# BaMnO3 (P6_3/mmc): density against pressure

Aim: find the pressure at which BaMnO3 (P6_3/mmc) has a density of 5.95 g/cm³, within 0.01 g/cm³, using PET-OMat-S+D3(BJ) in UPET. Runs are possible only at 0, 1.5, 3 and 4.5 GPa.

The first run, at 0 GPa, gives 5.67 g/cm³. The current result is too low. This points to 3 GPa, because pressure raises the density, and the run at 3 GPa gives 5.86 g/cm³.

From the last two runs, a straight line points to about 4.4 GPa. Running at the nearest setting, 4.5 GPa, gives 5.95 g/cm³. The result is within tolerance, which ends the search after three runs.